Tuning the lattice parameter c of TiCu (P4/nmm) through the share of Ti replaced by W

For TiCu (P4/nmm), the aim is a lattice parameter c of 5.520 Å, within 0.002 Å, and the quantity to be varied is the share of Ti replaced by W. The calculations were carried out at the vdW-DF-cx level in SIESTA. Calculations are, however, available only at 0, 25, 50, 75 and 100 %, so the answer must be drawn from these settings alone.

Starting at 25 %, one obtains 5.781 Å. The value exceeds the target. Since one run alone does not reveal the direction of change, a further calculation is performed at 50 %, yielding 5.617 Å.

Taking the last two results to lie on a straight line gives an estimate of about 65 %, and the run is made at the nearest available setting, 75 %. It gives 5.527 Å. Continuing in the same direction to 100 %, one obtains 5.521 Å. The result lies within the tolerance, so no further runs are needed.